Finding the pressure that gives CsOs2O6 (Fd-3m) a chosen volume per atom

Our target is a volume per atom of 13.9 Å³ for CsOs2O6 (Fd-3m), within 0.1 Å³. We vary the pressure and calculate each setting with PBEsol in the unnamed plane-wave code. The answer has to come from a fixed set of settings, because runs are possible only at 0, 3, 6, 9 and 12 GPa.

The first run, at 0 GPa, gives 14.5 Å³. The value so far is too high. Since pressure lowers the volume per atom, we move to 3 GPa, which gives 14.2 Å³. We fit a straight line to the last two runs and read off about 6.0 GPa. The run at 6 GPa, nearest to that, gives 13.9 Å³. The result matches 13.9 Å³ within the tolerance, which ends the search.

For reference, the table sets out all the runs so far, from first to last.

| pressure (GPa) | volume per atom (Å³) |
|---|---|
| 0 | 14.5 |
| 3 | 14.2 |
| 6 | 13.9 |